Which strain along [11-20] under uniaxial stress brings the band gap of MgSnO3 (R32) to 2.21 eV, within 0.01 eV? Calculations with PBEsol, carried out in VASP, settle this. The available runs are limited to -2.4, -1.2, 0, +1.2 and +2.4 %.

The search starts at 0 %, where the value is 2.27 eV. With the value above the target, a probe at +2.4 % follows. It returns 2.15 eV.

By a linear estimate, the target lies at about +1.2 %. The closest setting we can use is +1.2 %, which gives 2.21 eV. This meets the target of 2.21 eV within the tolerance. The search stops after three runs.